We wish to know the biaxial strain in the (0001) plane at which the density of MgZnTe2 (P3m1) comes to 4.694 g/cm³, give or take 0.010 g/cm³. Calculations with PBE+D3(BJ), carried out in Quantum ESPRESSO 7.5, will settle the question. The calculations can be carried out only at the following settings: -1.6, -0.8, 0, +0.8 and +1.6 %.

The opening run is made at -0.8 %, and it returns 4.745 g/cm³. Our value is too high at this stage. Since stretching a crystal usually lowers its density, the next setting to try is 0 %, and it gives 4.691 g/cm³. That result is close enough to the target of 4.694 g/cm³, and the search ends after two runs. By interpolation between the runs made, the value would equal 4.694 g/cm³ at roughly -0.044 %.